Which of 13 point defects in crystals that contain gallium has a maximum gap near the Fermi level of 2.46 eV, to within 0.08 eV? To answer this, the maximum gap near the Fermi level is calculated for one candidate at a time, with PBEsol in VASP.

For each candidate, the distance to the site's neighbours is already known from previous calculations. These values are collected below.

```
candidate,crystal structure,defect,mean distance to neighbours (Å)
AlGa3P4,R3m,"Si-doped, cell of 32 atoms",2.30
Ga2HgTe4,I-4,"Ge-doped, cell of 35 atoms",2.70
NaGaSi2O6,C2/c,"Zn-doped, cell of 40 atoms",2.06
Ga3InP4,R3m,"Si-doped, +3% biaxial strain in the (0001) plane, cell of 32 atoms",2.34
Al3GaIn2Sb6,Cm,5.56% Te,2.85
Be2GaCuSe4,I-42m,"Ag-doped, cell of 32 atoms",2.52
Ga2AsP,P3m1,"Se-doped, cell of 32 atoms",2.55
Ga3AlN4,P3m1,"P-doped, cell of 32 atoms",2.18
Al2GaP3,P3m1,11.1% Ge,2.37
GaAlP2,P3m1,"Sn-doped, cell of 36 atoms",2.57
Al6GaN7,R3m,4.17% Si,1.80
GaP,wurtzite,"Cd-doped, cell of 36 atoms",2.48
GaInP2,R3m,25% Mg,2.46
```

Earlier results for point defects in crystals that contain gallium show that those with a larger distance to the site's neighbours mostly have a smaller maximum gap near the Fermi level. This guides the choice of the next candidate. First, Si-doped Ga3InP4 is calculated, giving 0.47 eV. Since the value falls short of the target, the next candidate should have a smaller distance to the site's neighbours. This is Al6GaN7 with 4.17% Si, at 1.80 Å, which yields 2.46 eV. This is the crystal that was sought, so the search stops after two runs.